### Crystals that contain lanthanum: looking for a suitable formation energy

To find a crystal with a formation energy of -2.09 eV/atom (within 0.10 eV/atom) among 12 crystals that contain lanthanum, I ran LDA calculations in VASP, one candidate after another. The candidates' mean nearest-neighbour distances, from calculations done earlier, are set out in this table:

| candidate | structure | mean nearest-neighbour distance (Å) |
|---|---|---|
| LaNi2Ge2 | I4/mmm | 2.5138 |
| LaYO3 | C2/m | 2.2613 |
| LaFeAsO | P4/nmm | 2.3094 |
| La2TiBiO6 | Fm-3m | 2.1456 |
| La2YScO6 | Cm | 2.1827 |
| LaI | NiAs type | 3.2400 |
| La2ZnAlAg4 | R-3m | 2.7868 |
| La2AlGaS6 | C2/m | 2.4647 |
| La2LuNbO7 | Ama2 | 2.0839 |
| LaYCo2O6 | R32 | 1.9671 |
| La2ZnGaAg4 | R-3m | 2.7664 |
| LaMgScO4 | I4mm | 1.9629 |

For crystals that contain lanthanum, previous results suggest that where the mean nearest-neighbour distance is larger, the formation energy is mostly higher too. I let that guide the search.

The first candidate was LaYO3, with a formation energy of -3.87 eV/atom.

With the result too low, I turned to La2ZnGaAg4, which has a larger mean nearest-neighbour distance (2.7664 Å), and obtained -0.21 eV/atom.

Fitting a straight line to the last two results gives a mean nearest-neighbour distance of 2.5069 Å or so for the target. Among the rest, LaNi2Ge2 is closest at 2.5138 Å, and its value came to -0.74 eV/atom.

With the result too high, I turned to LaFeAsO, which has a smaller mean nearest-neighbour distance (2.3094 Å), and obtained -2.05 eV/atom.

This crystal fits the target, so no further candidates needed checking.